The question is which pressure brings the lattice parameter c of MgSc2GeO6 (P2_1/c) to 9.1036 Å, within 0.0200 Å. Each run uses rigid-ion Morse in LAMMPS. Runs can be made at 0, 5, 10 and 15 GPa and at no other settings.

Starting at 0 GPa gives 9.2712 Å. So far the result is too high, and pressure usually shortens the lattice parameters. The search therefore moves to 10 GPa: 8.9926 Å. A linear estimate from the last two runs puts the target near 6.0 GPa. The closest setting, 5 GPa, yields 9.1168 Å. This is within tolerance of the target, 9.1036 Å, and the search ends after three runs.